Which of 8 crystals of four elements has a minimum direct gap of 3.3 eV, within 0.3 eV? Candidates are calculated one at a time with rev-vdW-DF2 using CP2K. The input structures had been relaxed with LDA. The mean atomic masses of all candidates are known in advance. They are shown below.

| candidate | mean atomic mass (u) |
|---|---|
| Cs2LiYF6 (Fm-3m) | 47.57 |
| Os2P2NCl (Pc) | 81.98 |
| Cs2KYF6 (Fm-3m) | 50.78 |
| Al2InBAs4 (Pm) | 59.91 |
| ScZnInO4 (R3m) | 41.31 |
| Cs2NaYF6 (Fm-3m) | 49.17 |
| Cs2RbYF6 (Fm-3m) | 55.42 |
| Ba2HfTiO6 (P4/mmm) | 59.70 |

Candidates are chosen with one trend in mind. In earlier results for crystals of four elements, those with a higher mean atomic mass mostly show a smaller minimum direct gap.

First, Cs2NaYF6 is calculated. It gives 7.7 eV. The result is above the target. The next candidate should have a higher mean atomic mass. That is Al2InBAs4, at 59.91 u, which gives 0.5 eV. The linear estimate for the mean atomic mass is about 55.73 u. Of the remaining crystals, Cs2RbYF6 is closest, at 55.42 u. The value is 6.6 eV. A linear estimate from the last two results points to a mean atomic mass near 57.85 u. The closest remaining candidate is Ba2HfTiO6 (59.70 u). Its result is 2.1 eV. The search ends here without a match. Based on the results so far and the rule that guided the search, the wanted crystal should have a mean atomic mass between 55.42 u and 59.70 u. None of the untried candidates falls in that range. The closest result was that of Ba2HfTiO6, at 2.1 eV.